Which of 16 films with (11-20) faces has a surface energy of 1.55 J/m², within 0.06 J/m²? Calculations with LDA in Quantum ESPRESSO 7.5 answer this, one candidate at a time.

As a starting point, the following table lists the mean nearest-neighbour distance for each candidate, as known from earlier calculations.

```
candidate,crystal structure,film,mean nearest-neighbour distance (Å)
InNi4Sb(11-20),P-6m2,8.4 Å,2.47
ZnSiAsP(11-20),R3m,7.7 Å,2.24
RbLaF4(11-20),R-3m,6.2 Å,2.35
AlInSbAs(11-20),P3m1,8.5 Å,2.53
ZnHgTeSe(11-20),R3m,6.4 Å,2.50
ScAlO3(11-20),R3c,5.0 Å,1.86
Cd2TeSe(11-20),P3m1,4.4 Å,2.58
ZnCdO2(11-20),R3m,10.0 Å,1.95
SiC(11-20),R-3m,7.7 Å,1.67
LiTaO3(11-20),R3c,7.6 Å,1.89
NaYF4(11-20),R-3m,5.7 Å,2.17
YCoO3(11-20),R-3c,5.3 Å,1.91
AgAu2Sn(11-20),P-6m2,6.2 Å,2.71
AlB3As2P2(11-20),R3m,8.5 Å,2.00
ScAlN2(11-20),R3m,6.5 Å,1.88
InN(11-20),wurtzite,3.5 Å,2.03
```

Earlier results for films with (11-20) faces show that those with a larger mean nearest-neighbour distance mostly have a lower surface energy. This guides the choice among the candidates.

We begin with ZnSiAsP(11-20), for which the calculation gives 0.83 J/m².

As the last result is too low, we move to LiTaO3(11-20), whose mean nearest-neighbour distance is smaller at 1.89 Å, and obtain 1.70 J/m².

Taking the last two results as lying on a straight line, one expects the target near a mean nearest-neighbour distance of 1.95 Å. We therefore calculate ZnCdO2(11-20), whose mean nearest-neighbour distance of 1.95 Å is the closest left, and obtain 0.88 J/m².

Being too low, this points towards a smaller mean nearest-neighbour distance. The candidate YCoO3(11-20), with a mean nearest-neighbour distance of 1.91 Å, gives 1.51 J/m².

This is the crystal that was sought, and the search ends here.